## Biaxial strain in the (11-20) plane required for a target density in Li4In2CoCu (R3m)

The question here is at which biaxial strain in the (11-20) plane the density of Li4In2CoCu (R3m) reaches 5.321 g/cm³, within 0.008 g/cm³. Calculations with PBEsol in the unnamed plane-wave code are used to answer it. Runs are possible at -0.75, 0, +0.75 and +1.5 % and at no other setting.

At 0 %, the first calculation gives 5.381 g/cm³.

With the result too high, the choice of the next setting follows from the fact that stretching a crystal usually lowers its density. Running +0.75 % gives 5.326 g/cm³. That is within the accepted range of the target, so the search finishes here.